On the pressure required for a given band gap of Cu2O (Pn-3m)

At which pressure does the band gap of Cu2O (Pn-3m) come to 0.62 eV, within 0.01 eV? Calculations with PBEsol, carried out in VASP 6.6.1, are used to answer this. A run may be performed at each of the settings 0, 4, 8 and 16 GPa, but at no other setting.

A first run is made at 8 GPa. It gives 0.69 eV.

This value is too high. Since a single run does not show in which direction to move, a second run is made at 4 GPa. It gives 0.62 eV. This result is acceptable within the tolerance, which ends the search.